Search among 10 crystals that contain sulfur for a maximum zone-centre phonon frequency without LO shift of 581 cm⁻¹, tolerance 10 cm⁻¹. Method: SevenNet-l3i5 in SevenNet, one candidate per run.

For every candidate, the mean atomic mass is known in advance. It is given below.

<table>
<tr><th>candidate</th><th>mean atomic mass (u)</th></tr>
<tr><td>Na2Ta2S3O3 (R3)</td><td>55.2</td></tr>
<tr><td>Hg3Te2S (P-3m1)</td><td>148.2</td></tr>
<tr><td>Nb2S5 (I4/mmm)</td><td>49.4</td></tr>
<tr><td>MgZn2CdS4 (Amm2)</td><td>49.5</td></tr>
<tr><td>LiAlS2 (P3m1)</td><td>24.5</td></tr>
<tr><td>Li3Bi2PS6 (P-3m1)</td><td>55.2</td></tr>
<tr><td>Cd2SeS (P3m1)</td><td>84.0</td></tr>
<tr><td>Al2TeSeS (Cc)</td><td>58.5</td></tr>
<tr><td>SrFePb2S6 (I-42m)</td><td>75.0</td></tr>
<tr><td>GaAuSO (P3m1)</td><td>78.7</td></tr>
</table>

Earlier results for crystals that contain sulfur show that a higher mean atomic mass mostly goes with a lower maximum zone-centre phonon frequency without LO shift. This guides the choice.

Run 1 is GaAuSO. The maximum zone-centre phonon frequency without LO shift comes out at 335 cm⁻¹. The value falls short. A crystal with a lower mean atomic mass should help. Nb2S5, at 49.4 u, gives 481 cm⁻¹. A linear estimate puts the target at about 29.3 u in mean atomic mass. The nearest candidate left is LiAlS2, with 24.5 u. Result: 578 cm⁻¹. The target was 581 cm⁻¹. This crystal meets it, so the search stops.